Biaxial strain in the (001) plane as a control parameter for the band gap of AlSb (zinc blende)

The aim was to identify the biaxial strain in the (001) plane at which AlSb (zinc blende) has a band gap of 1.15 eV, within 0.02 eV. To this end, r2SCAN+rVV10 calculations were carried out with VASP. No runs are possible at settings other than -4.5, -3, -1.5 and 0 %.

A value of 1.43 eV resulted from the initial run at 0 %. The first run sat at the edge of the available settings and exceeded the target. The search therefore moved inward to -1.5 %, where the result was 1.29 eV. From a straight line through the two most recent points, the target is expected at about -3.0 %. The run at -3 %, the nearest available setting, yielded 1.15 eV. The deviation from the target of 1.15 eV is smaller than the tolerance, and the search was stopped at this point.